Finding a specified maximum atomic spin moment among single layers

Which of 10 single layers has a maximum atomic spin moment of 3.9 μB, within 0.1 μB? We answer this by calculating one candidate at a time with PBE in GPAW with local orbitals.

The table below lists the density of states near the Fermi level of each candidate, known from earlier calculations.

| candidate | DOS within 0.2 eV of the Fermi level (states/eV per atom) |
|---|---|
| VSn2Se6 | 0.496 |
| VMoTe2Se2 | 0.569 |
| MnGaBiTe4 | 0.360 |
| Zr2VSe6 | 0.556 |
| MnInBiTe4 | 0.227 |
| Hf2VSe6 | 0.529 |
| ZrVSe4 | 0.524 |
| VSnSe4 | 0.494 |
| ScVTe10 | 0.375 |
| MnAlGaS4 | 0.245 |

To guide the choice, we rely on a trend seen in earlier results for single layers: where the density of states near the Fermi level is higher, the maximum atomic spin moment is mostly smaller.

Run 1: VSnSe4, which gives 1.0 μB. The result is below the target. We therefore choose a candidate with a lower density of states near the Fermi level, namely MnInBiTe4 (0.227 states/eV per atom), and obtain 4.1 μB. The last two results, on a straight line, point to a density of states near the Fermi level of roughly 0.244 states/eV per atom. Among those left, MnAlGaS4 is closest (0.245 states/eV per atom). Result: 3.9 μB. This value matches the target of 3.9 μB, so the crystal is the one sought, and we stop here.